The aim is to find, among 11 films that contain bismuth, one with a work function of 4.8 eV, within 0.1 eV. Candidates are calculated one by one with PBEsol in VASP. The table lists the mean nearest-neighbour distance of each candidate, taken from earlier calculations.

```
candidate	crystal structure	film	mean nearest-neighbour distance (Å)
Ni3Sn2Bi2(001)	C2/m	15.6 Å	2.5873
Mg2Bi(010)	Amm2	5.3 Å	3.0170
InAgBi(100)	Imm2	8.0 Å	2.8663
GaIn3Bi4(001)	I-42m	9.8 Å	2.9574
PtBi2(100)	I4/mmm	10.2 Å	2.8078
SnBi(100)	I-4m2	15.5 Å	3.1202
KNa2Bi3(110)	–	14 Å, K at the surface	3.2632
Ni3Bi2As4(111)	–	10 Å, Bi at the surface	2.5091
YBi(001)	rock salt	12.5 Å	3.0778
GaNiIrBi(100)	Pmn2_1	5.9 Å	2.4983
Ga2BiP(110)	–	9 Å, P at the surface	2.4839
```

Earlier results for films that contain bismuth suggest that a larger mean nearest-neighbour distance usually comes with a smaller work function. The search uses this. For Ni3Bi2As4(111), the first candidate, the work function comes out as 4.0 eV. The result falls short of the target, so a crystal with a smaller mean nearest-neighbour distance follows. Ga2BiP(110), with 2.4839 Å, gives 4.8 eV. The result lies within the tolerance, so this is the crystal being sought.